Which of the 12 crystals that contain germanium has a longitudinal speed of sound of 5.457 km/s, within 0.080 km/s, is found by calculating candidates in turn with PET-OMat-S in UPET 0.3.1. The following table lists the volume per atom of each candidate, known from earlier calculations.

```
candidate	structure	volume per atom (Å³)
BeCu2GeTe4	I-4	26.162
Co2AuPdGe4	Pm	15.459
Si5GePb2	Cmm2	25.462
ZrPt7Si5Ge3	Pm	16.454
NiRuGe2	Pmn2_1	14.459
Re2SiGe	P2_1	14.505
GeSb	rock salt	24.760
GaIr2Ge	P2_1/c	15.511
Mn3Co2RuGe6	Cmmm	14.992
NiPdGe2	P2_1/m	15.185
Si14GeSn	P-4m2	21.380
Co3W3SiGe2	P-62m	13.233
```

Earlier results for crystals that contain germanium show that those with a larger volume per atom mostly have a lower longitudinal speed of sound. This guides the choice of the next candidate.

1. We start with BeCu2GeTe4. The result is 3.857 km/s.
2. The value is below the target. The next candidate, ZrPt7Si5Ge3, has a smaller volume per atom of 16.454 Å³ and yields 4.131 km/s.
3. The last result is too low, so the next candidate has a smaller volume per atom: Co3W3SiGe2, with 13.233 Å³. It gives 5.496 km/s.

The tolerance is met, and the search ends with this crystal.